## Target volume per atom of Ni2Ge (Pnma) and the corresponding biaxial strain in the (010) plane

We require the biaxial strain in the (010) plane that brings the volume per atom of Ni2Ge (Pnma) to 12.09 Å³ (tolerance 0.02 Å³). Runs were made with VASP at the PBE level. For this study, calculations are possible at -1.5, -0.75, 0, +0.75 and +1.5 % and at no other setting.

We began at 0 %, which gives 12.00 Å³. The result stands too low, and stretching a crystal usually gives it more volume. On that basis +1.5 % is chosen next and gives 12.17 Å³. On a linear estimate the target lies at roughly +0.79 %, so the next run was at +0.75 %. It gives 12.09 Å³. That is close enough to the target, and the search stops at this point.

A complete record of the runs, in order of execution, is given in the table below.

\begin{tabular}{lr}
\hline
strain (\%) & volume per atom (Å³) \\
\hline
0 & 12.00 \\
1.5 & 12.17 \\
0.75 & 12.09 \\
\hline
\end{tabular}